### Selection of a crystal with a target formation energy from crystals that contain aluminium

The target is a formation energy of -0.2046 eV/atom, within 0.0100 eV/atom, among 9 crystals that contain aluminium. The formation energy is obtained for one candidate at a time from PBEsol calculations in Quantum ESPRESSO.

The table below gives, for each candidate, the volume per atom from earlier calculations.

```
candidate	structure	volume per atom (Å³)
Al6AsP5	P3m1	20.823
YSc2AlN4	P2/m	11.386
Al4Cu2AsPSe4	C222	21.375
AlCuRh2	P4/mmm	12.811
Al2CoNi	P4/mmm	11.505
ZrAlTlAs2	P-4m2	26.243
Al2CS	P-4m2	15.174
AlIn5N6	Cm	14.489
AlGa2N3	Immm	9.052
```

The choice is guided by earlier results for crystals that contain aluminium, in which those with a larger volume per atom mostly also have a higher formation energy.

The search begins with Al4Cu2AsPSe4, which gives -0.5562 eV/atom.

As the value falls short of the target, the next candidate is chosen with a larger volume per atom. This is ZrAlTlAs2 (26.243 Å³), which yields -0.2103 eV/atom.

This crystal is the one looked for, and no further candidates need to be examined.